The question considered here is which of 9 crystals of space group Pm has a band gap of 1.39 eV, within 0.06 eV. The band gap is calculated for one candidate at a time with LDA in GPAW 26.7.0. Before these calculations, the structures were relaxed with a different method, PBE.

As a guide, the table below gives the mean atomic mass, which is known for every candidate:

```
candidate    mean atomic mass (u)
MgPd3N3F3                      44
GaAl3As4                       56
Ni3Ag2PdSn2                    92
ScGa3In2N6                     47
GaInB2N4                       33
AlGaInBN4                      35
Ni3PtSi3Ge                     66
SiGeSnN4                       39
CoNiSiGe                       55
```

Among crystals of space group Pm, a higher mean atomic mass has generally gone together with a smaller band gap in earlier results, and the search makes use of this. The first candidate is Ni3Ag2PdSn2, for which the band gap comes out as 0.00 eV. Being too low, this result points to a crystal with a lower mean atomic mass. The choice falls on CoNiSiGe (55 u), which yields 0.00 eV. Since the value is too low, AlGaInBN4 is calculated next, its mean atomic mass (35 u) being lower. The result is 1.46 eV. As the result exceeds the target, the next candidate should have a higher mean atomic mass. SiGeSnN4, with 39 u, gives 1.43 eV. Since this result is within the tolerance, the crystal in question is the one looked for.